Biaxial strain in the (010) plane required for a given density of Pt3IrSi4 (Pm)

For Pt3IrSi4 (Pm), the biaxial strain in the (010) plane is varied until the density equals 12.26 g/cm³ within 0.03 g/cm³. Each run uses PET-MAD-S 1.6 in UPET 0.3.1. Only the settings -2.4, -1.2, 0, +1.2 and +2.4 % are accessible to the calculations.

Starting point: 0 %, with a result of 12.42 g/cm³. With the result too high, the search turns to the side indicated by physics: stretching a crystal usually lowers its density. Accordingly, +2.4 % is run next and returns 12.13 g/cm³.

Fitting a straight line to the last two results puts the target near +1.3 %. The run is made at +1.2 %, the nearest available setting, and gives 12.27 g/cm³. With this result inside the tolerance of the target, the search is complete.